This search goes through 12 crystals that contain magnesium to find one whose minimum direct gap is 2.7 eV, within 0.1 eV. Candidates are run one at a time with WC in SIESTA.

We start from the volume per atom of the candidates, taken from earlier calculations and collected in the table below.

| candidate | volume per atom (Å³) |
|---|---|
| KMg2ScF8 (Cm) | 13.1 |
| Mg2SeS (P3m1) | 24.9 |
| MgS (P6_3mc) | 23.1 |
| MgZnSe2 (Pmn2_1) | 24.8 |
| MgH2 (rutile) | 10.1 |
| MgZn2Se3 (I-4m2) | 24.2 |
| Mg3ZnTe4 (P-43m) | 32.1 |
| Mg3ZnO4 (Cmmm) | 9.6 |
| MgO (P6_3/mmc) | 11.3 |
| Mg2ZnCdO4 (P3m1) | 13.0 |
| MgH2 (Pa-3) | 9.2 |
| CaMgO2 (R-3m) | 11.6 |

To choose the next candidate, the workflow relies on earlier results for crystals that contain magnesium: in these, a larger volume per atom mostly comes with a smaller minimum direct gap.

The search begins with MgO, whose minimum direct gap is 3.1 eV. The result is above the target. We move to a crystal with a larger volume per atom, KMg2ScF8 at 13.1 Å³, and obtain 5.3 eV. Here the rule of thumb fails: the result for KMg2ScF8 lies further from the target. The volume per atom is only part of the picture, and the search continues. Since the value is too high, we pick Mg3ZnTe4, whose volume per atom is larger at 32.1 Å³. The calculation gives 2.1 eV. The target lies above this result, so the search continues with Mg2SeS, which has a smaller volume per atom of 24.9 Å³. It yields 2.6 eV. Its result is within the tolerance, so the search stops here with this crystal as the answer.